The question addressed is which biaxial strain in the (001) plane gives CdGeAs2 (Amm2) an in-plane stress of -0.51 GPa to within 0.05 GPa. The answer comes from a series of SevenNet-0 calculations in SevenNet. The available settings are -2, -1, +1 and +2 %, and runs at any other setting are not possible.

A first calculation at +1 % yields 0.26 GPa.

The latest result is too high. The next setting is taken from the side indicated by the fact that more stretching needs more tensile stress, so the search proceeds to -2 %, where the value is -0.54 GPa.

This meets the target within the allowed tolerance, and the search ends with two runs in total.

The runs, when interpolated, put the setting for exactly -0.51 GPa at roughly -1.89 %.